Which of the films that contain cadmium has the wanted ionisation energy?

Task: which of 13 films that contain cadmium has an ionisation energy of 5.0 eV, within 0.1 eV? We calculate the ionisation energy with PBE in GPAW, one candidate at a time.

For each candidate, the band gap is known from earlier work. Here are the values.

| candidate | crystal structure | film | band gap (eV) |
|---|---|---|---|
| MgZn2CdTe4(010) | Cm | 4.5 Å | 2.31 |
| Zn2CdO3(11-20) | P3m1 | 10.1 Å | 0.79 |
| Cs2CdCl4(100) | I4/mmm | 10.8 Å | 3.14 |
| Mg3CdO4(010) | C2/m | 4.6 Å | 0.15 |
| Cd2HgTe3(100) | I-4m2 | 9.4 Å | 1.06 |
| CdSiN2(11-20) | R3m | 9.5 Å | 0.34 |
| CdSiO3(100) | C2/m | 6.7 Å | 2.30 |
| Mg2CdHgTe4(010) | Cm | 4.7 Å | 2.22 |
| ZnCd2Te3(100) | I-4m2 | 4.6 Å | 1.95 |
| HfCdO3(001) | C2/m | 7.1 Å | 2.67 |
| Mg2ZnCdO4(11-20) | P3m1 | 6.7 Å | 1.73 |
| Cd5Te2Se3(100) | Imm2 | 4.5 Å | 1.90 |
| SrCdGeTe4(100) | – | 13 Å, Te at the surface | 0.63 |

For films that contain cadmium, earlier results show that a larger band gap mostly goes with a higher ionisation energy. We use this to pick the next candidate. The search begins with SrCdGeTe4(100), which gives 5.4 eV. Too high. We move to a smaller band gap and choose Mg3CdO4(010), whose band gap is 0.15 eV. The result is 4.2 eV. From the last two points, a straight line suggests a band gap near 0.47 eV. We take CdSiN2(11-20), which has 0.34 eV. The result is 5.0 eV. This is the crystal we were looking for.